The question is which of 9 crystals that contain silicon has a formation energy of −0.412 eV/atom, within 0.020 eV/atom. The formation energy is calculated for one candidate at a time with PBE in SIESTA 5.4.2. The following table gives, for each candidate, the volume per atom taken from earlier calculations.

```
candidate           volume per atom (Å³)
Ru2SiGe (P2_1/m)                   14.45
Ti3SiC4 (P-43m)                    12.68
VWSi4 (P4/mmm)                     13.34
Mg4SiGe2SnN8 (P1)                  12.54
CaAl2Si2 (P-3m1)                   21.24
Ti2CoRuSi8 (P2/m)                  15.43
CoNiRuSi6 (Imm2)                   13.90
SrSi2PbO6 (P4/mmm)                 10.44
ZrNbCo4Si4 (C2/m)                  13.30
```

In earlier results for crystals that contain silicon, the formation energies and volumes per atom mostly rise together: a larger volume per atom goes with a higher formation energy. The search draws on this. The search starts with ZrNbCo4Si4, for which the calculation gives −0.662 eV/atom. Because the result lies below the target, the choice falls on a crystal with a larger volume per atom, namely Ru2SiGe (14.45 Å³). The calculated value is −0.345 eV/atom. On a linear estimate from the last two results, the target corresponds to a volume per atom of about 14.21 Å³. The nearest remaining candidate is CoNiRuSi6, with 13.90 Å³. It gives −0.354 eV/atom. The result lies above the target. Moving to a smaller volume per atom, the next candidate is VWSi4 (13.34 Å³), which gives −0.390 eV/atom. No remaining candidate has a volume per atom in the range indicated by the search, from 13.30 Å³ to 13.34 Å³, and the search is therefore closed. That range follows from the results so far together with the rule applied throughout. Of the crystals computed, VWSi4 came closest, with −0.390 eV/atom.